The aim is to find the pressure at which ZrO2 (P4_2/nmc) has an isotopically pure lattice thermal conductivity at 300 K of 9.3 W/(m K), within 0.2 W/(m K). Each run is a PBEsol calculation in Quantum ESPRESSO. Only 0, 2.5, 5 and 7.5 GPa are possible as settings for the runs.

Starting at 0 GPa, the calculation gives 5.5 W/(m K).
An end setting was tried first, and the value it gave lies below the target. The remaining candidates are therefore all on one side. 2.5 GPa is next and yields 6.7 W/(m K).
A linear estimate from the last two runs points to about 7.9 GPa. The closest setting on offer is 7.5 GPa. It gives 9.2 W/(m K).
This result is close enough to the target, so no further run is needed.

The runs above are gathered in one table, in the order of calculation.

```json
[
  {"pressure (GPa)": 0, "lattice thermal conductivity at 300 K, single isotopes (W/(m K))": 5.5},
  {"pressure (GPa)": 2.5, "lattice thermal conductivity at 300 K, single isotopes (W/(m K))": 6.7},
  {"pressure (GPa)": 7.5, "lattice thermal conductivity at 300 K, single isotopes (W/(m K))": 9.2}
]
```